The question here is which biaxial strain in the (11-20) plane gives KLaBrN (R3m) a mean nearest-neighbour distance of 2.768 Å, within 0.001 Å. We calculate the mean nearest-neighbour distance with PBEsol, using Quantum ESPRESSO. Only the settings -0.8, 0, +0.8 and +1.6 % are open to us for calculations.

The first run, at 0 %, gives 2.765 Å. The current value is too low, and stretching a crystal usually moves its atoms apart. The next setting is therefore +1.6 %. It returns 2.772 Å. The last two runs suggest, by a straight line, that the target lies at about +0.69 %. We therefore run at +0.8 %, the closest available choice, and get 2.768 Å. This meets the target of 2.768 Å within the tolerance, and the search finishes after three runs.